**Finding the strain along [001] under uniaxial stress at which SiGe3Sn2N8 (Cm) reaches a target minimum direct gap**

The question here is at which strain along [001] under uniaxial stress the minimum direct gap of SiGe3Sn2N8 (Cm) reaches 1.357 eV, within 0.020 eV. Calculations with r2SCAN in VASP 6.6.1 are used to answer it. Structural relaxation had already been done with PBEsol, and the calculations use those structures. Only the settings -2.4, -1.2, 0, +1.2 and +2.4 % were available for the runs.

At -1.2 %, the first run yields 1.627 eV. This is too high, and a single run does not show which way to go, so a second run is made at +1.2 %. It gives 1.461 eV. The last two runs, joined by a straight line, place the target at about +2.7 %. At +2.4 %, the nearest setting to that, the result is 1.343 eV. Since this result is close enough to the target of 1.357 eV, the search ends.